Target: strain normal to the plane of HfWO5 (Pmn2_1) at −0.49 % ± 0.10 %. Variable: biaxial strain in the (010) plane. Method PBE, program VASP 6.6.1. Runs are available only at -2, -1, +1 and +2 %.

First run at −1 % gives 0.50 %. Because a crystal that is stretched in a plane usually gets thinner across it, a value that is too high calls for a step toward +1 %. Run at +1 %: −0.50 %. At +1 %: −0.50 %. Meets −0.49 %. Search closed after two runs. By interpolation, −0.49 % falls at roughly +0.98 %.